The search seeks, among 16 crystals of space group Cmmm that contain nickel, one with a Young's modulus of 174 GPa to within 5 GPa, calculating each candidate in turn with SevenNet-0 in SevenNet. Earlier calculations give the following volumes per atom for the candidates.

```
candidate    volume per atom (Å³)
Fe2Ni2PdPt3                  13.5
Fe5Ni                        11.4
Al6CoNiRu4                   13.1
MnFe2Ni2Pt3                  12.9
Ni2PtRu3                     13.3
FeCoNi6                      10.9
Al4NiAgIr2                   14.1
Ni3RuSi8                     13.8
Ni3PdSi8                     14.1
Fe2NiPt                      12.6
NiAgF4                       13.6
FeNi9Pt2                     11.7
VFeNi6                       11.1
Ni3IrSi8                     13.9
LaCdNiSi                     20.8
Al4CoNiIr2                   12.8
```

In earlier results for crystals of space group Cmmm that contain nickel, those with a larger volume per atom mostly showed a lower Young's modulus. Candidates are chosen with this in mind.

The first calculation, of Ni3RuSi8, yields 43 GPa.

Since the value is too low, FeCoNi6 follows, with its smaller volume per atom of 10.9 Å³. The result is 171 GPa.

This crystal meets the criterion, and the search concludes after two runs.